## Searching among films that contain carbon for a target electron affinity

For a set of 11 films that contain carbon, the task is to find one with an electron affinity of 4.562 eV, within 0.100 eV. Candidates are calculated one by one with PBE in Quantum ESPRESSO.

The table below lists the band gap of every candidate, taken from earlier calculations.

| candidate | crystal structure | film | band gap (eV) |
|---|---|---|---|
| CaBe2CS(11-20) | P3m1 | 6.9 Å | 1.954 |
| GeSn3C2(11-20) | P3m1 | 3.8 Å | 0.617 |
| Sc2SeC(11-20) | R3m | 9.5 Å | 0.783 |
| SiCO4(010) | – | 8 Å, O at the surface | 5.577 |
| Si4GeC(010) | Cm | 3.6 Å | 0.857 |
| Al2CS(11-20) | R-3m | 9.6 Å | 0.158 |
| SiGe2C(11-20) | P3m1 | 7.2 Å | 0.210 |
| Al4TeC2S(11-20) | – | 7 Å, S at the surface | 1.088 |
| SiC(110) | zinc blende | 18.6 Å, H-capped | 1.615 |
| GeC(10-10) | wurtzite | 14.1 Å, H-capped | 2.537 |
| Na4ZrCO6(100) | C2 | 14.0 Å | 2.874 |

For films that contain carbon, earlier results show that a larger band gap mostly goes with a smaller electron affinity, and the choice of candidates followed this trend.

We start with GeC(10-10), which gives an electron affinity of 1.826 eV.

The value lies below the target. The next candidate, Al2CS(11-20), has a smaller band gap of 0.158 eV and gives 4.592 eV.

This is within the tolerance, and the search ended after two runs with this crystal.